**Finding the biaxial strain in the (001) plane at which WSiGe (Cmmm) reaches a target density**

We now ask at which biaxial strain in the (001) plane the density of WSiGe (Cmmm) reaches 11.2 g/cm³, to within 0.1 g/cm³, and we answer this with calculations using PBE in VASP 6.6.1. In answering this, we are restricted to the settings at which a run can be made, namely -2.4, -1.2, 0, +1.2 and +2.4 %.

Our first run is made at 0 % and returns 10.8 g/cm³. We know that stretching a crystal usually lowers its density. With the current value too low, this points us toward -2.4 %, and the run there gives 11.3 g/cm³. This meets the target of 11.2 g/cm³ within the tolerance, which brings the search to an end. By interpolation between the runs, we can place the exact value of 11.2 g/cm³ at roughly -1.92 %.